Finding a desired mean nearest-neighbour distance among crystals that contain tantalum

The goal is a mean nearest-neighbour distance of 2.597 Å, within 0.010 Å. We test 11 crystals that contain tantalum one by one, using PBE+D3(BJ) in the unnamed plane-wave code.

The mean atomic mass is known for every candidate. It is listed below.

| candidate | structure | mean atomic mass (u) |
|---|---|---|
| Ta2Te3Se | P3m1 | 137.28 |
| TaMo2SnSe3S5 | P3m1 | 74.06 |
| TaSeS | C2 | 97.33 |
| TaBiTe2Se2 | P3m1 | 133.85 |
| TaSe2 | CdI2 type | 112.96 |
| Ta3RuSeS7 | P3m1 | 78.94 |
| TaPtS4 | P2/m | 84.05 |
| TaMoTe2S2 | P-6m2 | 99.37 |
| HfTaSe4 | P-6m2 | 112.55 |
| YTaTe2Se2 | P-6m2 | 113.83 |
| TaWSe2S2 | P3m1 | 97.81 |

The choice follows a trend from earlier results for crystals that contain tantalum: where the mean atomic mass is higher, the mean nearest-neighbour distance is mostly larger.

A first calculation, for TaPtS4, gives 2.427 Å.

Since the value is too low, we try HfTaSe4. Its mean atomic mass of 112.55 u is higher. The result is 2.637 Å.

Since the value is too high, we try TaMoTe2S2. Its mean atomic mass of 99.37 u is lower. The result is 2.596 Å.

This crystal matches the target of 2.597 Å. No further candidates are needed.